Calculations with PBE, carried out in GPAW 26.7.0, were used to determine the biaxial strain in the (010) plane at which the in-plane stress of AlCo (C2/m) equals -7.085 GPa within 0.600 GPa. The search is restricted to the computed settings, namely -2, -1, +1 and +2 %.

A first calculation at +1 % gives 2.858 GPa. As more stretching needs more tensile stress, and the value obtained so far was too high, the search continued with -1 %. The result was -3.208 GPa.

From the last two points, a linear estimate puts the target at roughly -2.3 %. The nearest setting is -2 %, where the result is -6.804 GPa. The result is close enough to -7.085 GPa, so no further runs are needed. The search took three runs.

All of the runs described in this section appear in the table below, ordered as they were performed.

```
strain (%),in-plane stress (GPa)
1,2.858
-1,-3.208
-2,-6.804
```